## Search over biaxial strain in the (001) plane for a target density of ZrV2 (cubic Laves)

The question addressed is at which biaxial strain in the (001) plane the density of ZrV2 (cubic Laves) reaches 6.753 g/cm³, within 0.004 g/cm³. This is answered by PBEsol calculations in Quantum ESPRESSO 7.5. The runs are limited to -3.6, -2.4, -1.2 and 0 %, and no other settings can be calculated.

A first run was made at 0 %, giving 6.718 g/cm³. With the value so far being too low, the search is moved towards −2.4 %, because stretching a crystal usually lowers its density. This run gives 6.764 g/cm³.

The target lies between the results at −2.4 % and 0 %, so −1.2 % was tried next. It gave 6.743 g/cm³. Neither −2.4 % nor −1.2 % gives a result within the tolerance, although the target of 6.753 g/cm³ lies between their results and no setting exists between them. The setting −1.2 % comes closest, with 6.743 g/cm³. A linear estimate puts the target at about −1.8 %.